# The biaxial strain in the (010) plane required for a set mean nearest-neighbour distance in Si11Ge5 (Pm)

Problem: find the biaxial strain in the (010) plane for which the mean nearest-neighbour distance of Si11Ge5 (Pm) equals 2.4054 Å within a tolerance of 0.0020 Å. Calculations use PBE in VASP 6.6.1. Consider only -2, -1, 0, +1 and +2 %, since runs at any other setting are not possible here.

The first run, at 0 %, gives 2.3830 Å. With the value too low, the next setting is chosen on the side indicated by the fact that stretching a crystal usually moves its atoms apart. This is +1 %, and the result is 2.3948 Å. From the last two runs, a linear estimate gives +1.9 %. The run at the nearest setting, +2 %, yields 2.4062 Å. This lies within the tolerance, and the search ends.